## Tuning the mean nearest-neighbour distance of Zr3VO8 (Pm-3m) through the pressure

This study searches for the pressure that brings the mean nearest-neighbour distance of Zr3VO8 (Pm-3m) to 2.1031 Å, to within 0.0010 Å, using PBEsol calculations in the unnamed code. Only the settings 0, 2, 4 and 8 GPa were available for the runs.

A first calculation at 2 GPa returns 2.1204 Å. At this point the result is too high. It is known that pressure usually brings the atoms closer together. This points the search toward 8 GPa, where the value is 2.1037 Å. That value is close enough to the target of 2.1031 Å, and no further runs are needed.